Control of the volume per atom of Ba2SiO4 (Pnma) by way of the biaxial strain in the (010) plane

For Ba2SiO4 (Pnma), the volume per atom is to be brought to 16.00 Å³, within 0.03 Å³, by varying the biaxial strain in the (010) plane. Calculations with PET-OMAD-S in UPET supply the values. No setting other than -1.5, -0.75, 0, +0.75 and +1.5 % is available for a run.

The search begins at 0 %, which gives 15.71 Å³. The current result is too low, and stretching a crystal usually gives it more volume. This points to +0.75 % as the next setting. The run there gives 15.86 Å³. A straight line through the last two runs reaches the target at about +1.45 %. The nearest available setting is +1.5 %, which gives 16.01 Å³. This meets the tolerance. The search is complete.